Calculations with PBEsol in VASP 6.6.1 are used to find a suitable share of Ti replaced by Hf for TiB2 (P6/mmm). The target is a Poisson's ratio of 0.1266. The tolerance is 0.0008. Only the settings 0, 25, 50, 75 and 100 % are available for runs.

The starting setting is 0 %. The calculated value there is 0.1187. The first run used the setting at one end of the range, and its value is too low. Only settings on one side of it remain. The next run uses 50 %. It gives 0.1308.

The linear estimate through the two latest points is 33 %. Rounded to an available setting, this is 25 %. The calculation there gives 0.1266. This meets the tolerance. The workflow ends the search.